We look for the strain along [11-20] under uniaxial stress at which the mean nearest-neighbour distance of TiTa5Al2C4 (P3m1) reaches 2.2570 Å, within 0.0008 Å, and answer this with LDA calculations in VASP 6.6.1. At present the workflow accepts just the settings -2.4, -1.6, -0.8 and 0 %.

The first result is 2.2594 Å, at 0 %.

The current value is too high, and stretching a crystal usually moves its atoms apart. The next run therefore uses -0.8 % and returns 2.2556 Å.

No setting meets the tolerance. The neighbouring settings -0.8 % and 0 % bracket 2.2570 Å, and -0.8 % comes closest with 2.2556 Å. Interpolating linearly between them puts the target at about -0.51 %.